**Choice of a crystal with a prescribed density from crystals of space group P6_3/mmc**

To find which of 12 crystals of space group P6_3/mmc has a density of 6.068 g/cm³ within 0.200 g/cm³, I calculated the candidates one by one using VASP at the AM05 level.

The search draws on the known mean atomic mass of each candidate, given in this table.

| candidate | mean atomic mass (u) |
|---|---|
| Ni2Ge | 63 |
| Ti3GeC2 | 40 |
| GaN | 42 |
| Sn | 119 |
| Nb2AsC | 68 |
| Ru2Si | 77 |
| MgWN2 | 59 |
| Nb2PC | 57 |
| Pt2Ge | 154 |
| Co2Si | 49 |
| Nb2SbC | 80 |
| CrSi | 40 |

Among crystals of space group P6_3/mmc, a higher mean atomic mass has mostly gone with a higher density in earlier results. This guided the choice of candidates.

A first calculation for Ni2Ge gave 9.227 g/cm³. With the result too high, a lower mean atomic mass was called for, and Ti3GeC2 (40 u) came next, giving 5.542 g/cm³. From the last two results, a linear estimate pointed to a mean atomic mass of about 43 u. Among the remaining candidates, GaN was closest, with 42 u, and its result was 6.208 g/cm³. This crystal is the one that was sought, and the search ended after three runs.